### Identification among crystals of two elements of a crystal with a given minimum optical phonon frequency

The question addressed here is which of 12 crystals of two elements reaches a minimum optical phonon frequency of 209 cm⁻¹, with a tolerance of 6 cm⁻¹. It is answered by calculating the minimum optical phonon frequency with PBEsol in SIESTA 5.4.2, candidate by candidate. The volume per atom of each candidate is known from earlier calculations and is listed below.

| candidate | volume per atom (Å³) |
|---|---|
| TiZn3 (Cu3Au type) | 14.170 |
| TlS (I4/mcm) | 25.571 |
| FeSi (P2_13) | 10.704 |
| PdSe2 (Pa-3) | 19.885 |
| MgIn3 (Cu3Au type) | 24.014 |
| Au3Hg2 (C2/m) | 17.784 |
| VB (Cmcm) | 8.932 |
| NiSn (NiAs type) | 16.961 |
| CuAg (P4/mmm) | 14.111 |
| SrGe2 (CdI2 type) | 25.099 |
| CoS (NiAs type) | 11.874 |
| ZrAu2 (I4/mmm) | 18.107 |

Previous results for crystals of two elements suggest that the minimum optical phonon frequency is mostly lower when the volume per atom is larger, and the candidates are chosen accordingly. Calculated first, Au3Hg2 gives a minimum optical phonon frequency of 68 cm⁻¹. With the value too low, VB is chosen next for its smaller volume per atom of 8.932 Å³. The calculation returns 294 cm⁻¹. A linear estimate from the two most recent results places the target near a volume per atom of 12.261 Å³. The closest remaining candidate is CoS (11.874 Å³), which yields 110 cm⁻¹. The straight line defined by the last two results meets the target at a volume per atom of approximately 10.291 Å³. The next calculation is therefore for FeSi, whose volume per atom of 10.704 Å³ is the closest available, and it gives 207 cm⁻¹. The deviation from the target is within the tolerance, which identifies this crystal as the one sought.